At which pressure does the change in volume per atom of ZrHfGa2P4F2 (Imm2) reach -6.802 %, within 0.800 %? I answer this with PBEsol calculations in the unnamed plane-wave code. The settings I can compute are limited to 2, 4, 6 and 8 GPa.

The first run, at 4 GPa, gives -4.307 %.

Too high so far. I probe 2 GPa to see which way the value moves, and obtain -2.263 %.

A straight line through the last two runs reaches the target at about 6.4 GPa. The nearest available setting is 6 GPa, which gives -6.261 %.

The value is close enough to -6.802 %, so I end the search after three runs.